We want the volume per atom of ZnCd3Te4 (Amm2) to come to 29.7 Å³, give or take 0.3 Å³, and we look for the share of Te replaced by Se that does this. Each run is an AM05 calculation in SIESTA 5.4.2. The available settings are 0, 25, 50, 75 and 100 %, and no others can be used for a run.

We start at 75 % and obtain 28.1 Å³.

Too low. With only one point we do not yet know which way to move, so we run at 100 % and get 26.7 Å³.

From the last two runs, a straight line suggests 46 %. We take the nearest available setting, 50 %, and obtain 29.6 Å³.

That is within the tolerance, and the search ends here.